The workflow varies the share of P replaced by Br for ZnSnP2 (I-42d). It stops when the calculated gap between filled and empty levels is within 0.10 eV of 1.01 eV. All runs use r2SCAN in the unnamed plane-wave code. Runs are possible only at the following settings: 0, 5, 12.5 and 25 %.

At 0 %, the first run gives 1.25 eV. The first run used the setting at one end of the range, and its value is too high. Only settings on one side of it remain. The next run uses 12.5 %. It gives 0.30 eV.

A linear estimate from the last two runs puts the target near 3.2 %. The closest setting that can be used is 5 %. It gives 0.70 eV. Between 0 % and 5 % there is no further setting to try. The target of 1.01 eV falls between their two results, but both miss the tolerance. The best available setting is 0 %, which gives 1.25 eV. A linear estimate puts the target at roughly 2.2 %.